# Finding a crystal with a given heat capacity at 300 K among crystals that contain silicon

Here it is shown how one of 8 crystals that contain silicon can be found with a heat capacity at 300 K within 0.04 J/(K·mol of atoms) of 22.42 J/(K·mol of atoms). Each calculation is made with r2SCAN in VASP and covers a single candidate. Before the search is started, the known values of volume per atom for the candidates are listed, taken from earlier calculations.

| candidate | structure | volume per atom (Å³) |
|---|---|---|
| Co3PdSi4 | R3 | 11.4 |
| ZrMoSi | Pnma | 16.9 |
| CoSi | C2/m | 10.6 |
| Co3PtSi4 | R3 | 11.5 |
| NiSi2 | fluorite | 13.0 |
| Ni4Si5Ge3 | P-43m | 13.9 |
| PtRhSi | half-Heusler | 14.8 |
| Co3NiSi4 | R3 | 10.6 |

Earlier results for crystals that contain silicon show that those with a larger volume per atom mostly have a higher heat capacity at 300 K. This is used to guide the choice of the next candidate.

A value of 22.55 J/(K·mol of atoms) is obtained for Co3PtSi4, the first candidate. The value is too high. The next candidate is therefore Co3NiSi4, whose volume per atom of 10.6 Å³ is smaller, and 21.82 J/(K·mol of atoms) is found for it. A straight line through the last two results puts the target at a volume per atom of about 11.3 Å³. Of the remaining candidates, Co3PdSi4 comes nearest, with 11.4 Å³, and gives 22.44 J/(K·mol of atoms). This crystal is therefore the one that was looked for, and the search is complete.